The aim is to find the strain along [0001] under uniaxial stress at which Pb3Se2S (P-3m1) has a volume per atom of 28.87 Å³, to within 0.01 Å³. Calculations were performed with PBE using Quantum ESPRESSO 7.5. The search is restricted to the computed settings, namely -1.5, -1, -0.5 and 0 %.

The first run, at 0 %, gives 28.96 Å³. As stretching a crystal usually gives it more volume, and the value obtained so far was too high, the search continued with −0.5 %. The result was 28.91 Å³. A straight line through the last two runs reaches the target at about −0.90 %. The nearest available setting is −1 %, which gives 28.87 Å³. The result is close enough to 28.87 Å³, so no further runs are needed. The search took three runs.